The strain along [0001] under uniaxial stress at which CdS (wurtzite) reaches a target density

At which strain along [0001] under uniaxial stress does the density of CdS (wurtzite) come to 4.80 g/cm³, within 0.01 g/cm³? We determine this with Stillinger-Weber in LAMMPS. Calculations are possible at 0, +1, +2 and +3 % and at no intermediate or further settings.

The first run, at 0 %, gives 4.83 g/cm³. The current result is too high. It is known that stretching a crystal usually lowers its density. The search accordingly steps to +2 %, where the value becomes 4.77 g/cm³. The last two runs, joined by a straight line, point to about +1.0 %. At +1 %, the nearest available setting, the result is 4.80 g/cm³. This lies within the tolerance of the target, so the search ends.